Finding the biaxial strain in the (0001) plane at which ZrHfTi2S8 (P3m1) reaches a chosen mean nearest-neighbour distance

Using CP2K with optB88-vdW, several runs were made to find the biaxial strain in the (0001) plane at which ZrHfTi2S8 (P3m1) has a mean nearest-neighbour distance of 2.5147 Å, allowing a difference of 0.0020 Å. It should be kept in mind that runs are possible only at 0, +1.5, +3 and +4.5 %.

The value at +3 %, the first setting tried, is 2.5274 Å. Because stretching a crystal usually moves its atoms apart, and the value at this point is too high, it makes sense to move to 0 %. This run gave 2.5029 Å.

From the last two runs, a straight line would reach the target near +1.4 %. Since the nearest available setting is +1.5 %, the next run uses it and gives 2.5151 Å. Since this lies within the tolerance, no further runs are needed.

The following table gathers every run from this section, listed in the order they were made.

\begin{tabular}{lr}
\hline
strain (\%) & mean nearest-neighbour distance (Å) \\
\hline
3 & 2.5274 \\
0 & 2.5029 \\
1.5 & 2.5151 \\
\hline
\end{tabular}